**Crystals of space group P-6m2: screening by effective hole mass**

Which of 11 crystals of space group P-6m2 has an effective hole mass of 1.05 mₑ, within 0.07 mₑ? To answer this, the effective hole mass is computed for each candidate in turn, with PBE in VASP.

Earlier calculations give the following values of minimum direct gap for the candidates.

| candidate | minimum direct gap (eV) |
|---|---|
| Li2GaInO4 | 2.01 |
| Y2MgS4 | 1.96 |
| Mn2BiI | 0.47 |
| CsRbMg2I6 | 3.18 |
| Sc2ZrS2N2 | 0.76 |
| Y2Se2S | 1.66 |
| KZn4PO3 | 0.48 |
| La2ScAlO6 | 3.32 |
| In3I2Br | 1.10 |
| Cs2Cd2Br3Cl3 | 3.15 |
| InAlN2 | 1.13 |

In selecting candidates, use was made of the observation that crystals of space group P-6m2 with a larger minimum direct gap mostly have a larger effective hole mass, according to earlier results.

Mn2BiI is calculated first and gives 0.38 mₑ. The value falls short of the target. The next candidate therefore has a larger minimum direct gap: Y2Se2S, at 1.66 eV, which gives 0.30 mₑ. Contrary to the rule of thumb, Y2Se2S gives a value further from the target. The minimum direct gap is therefore not the sole factor, and the search goes on. To raise the result, a candidate with a larger minimum direct gap is selected: Cs2Cd2Br3Cl3 (3.15 eV), giving 1.03 mₑ. As the result lies within the tolerance, the search ended with this crystal.